### Finding the biaxial strain in the (010) plane that gives SiGe (Cc) a chosen mean nearest-neighbour distance

The mean nearest-neighbour distance of SiGe (Cc) is to be brought to 2.3576 Å, within 0.0020 Å, by choosing the biaxial strain in the (010) plane. PBEsol calculations in GPAW 26.7.0 are used. Runs can be made at -3, -2, -1 and 0 % only.

At 0 %, the first result is 2.3854 Å.

The last result was too high. In general, stretching a crystal usually moves its atoms apart. This led to -2 % as the next setting, with a result of 2.3584 Å. This is within the tolerance, and the search ended.